The goal is a density of 4.63 g/cm³ for InP (wurtzite), with a tolerance of 0.01 g/cm³, and the setting we vary is the biaxial strain in the (11-20) plane. Each run is a GFN1-xTB calculation in tblite. Runs exist for -3, -2, -1 and 0 %. Those are the only settings we can pick from.

So first we try 0 %. That gives 4.53 g/cm³. The value so far is too low. We know that stretching a crystal usually lowers its density, so the next setting should lie on the side that corrects this. That points to −1 %, which gives 4.58 g/cm³. If we draw a straight line through the last two runs, it reaches the target at about −2.0 %. The nearest setting we can use is −2 %, and that gives 4.63 g/cm³. This is close enough to the target of 4.63 g/cm³, and we can stop.